Finding the strain along [001] under uniaxial stress that gives GeSnO4 (C2) a chosen volume per atom

For GeSnO4 (C2), we search for the strain along [001] under uniaxial stress that brings the volume per atom to 18.481 Å³, accepting any result within 0.010 Å³. All runs use PET-OMat-S+D3(BJ) in UPET 0.3.1. Runs are available at -0.8, 0, +0.8 and +1.6 % and at no other settings.

The search opens with a run at 0 %, which gives 18.541 Å³. The value obtained so far is too high. Since stretching a crystal usually gives it more volume, the next run uses −0.8 %, which gives 18.481 Å³. That is within the tolerance, and the search stops here, after two runs in total.